Objective: find the share of Ga replaced by In at which the density of Ga6As5P (Cm) reaches 5.430 g/cm³ within 0.010 g/cm³. Each run is a PBEsol calculation in VASP. Runs are available only at the following settings: 0, 16.7, 50, 83.3 and 100 %.

First run: setting 16.7 %, result 5.214 g/cm³.

Since the value falls short of the target and a single point gives no slope, a run at 83.3 % follows. Result: 5.427 g/cm³. The tolerance is met. No further runs are made.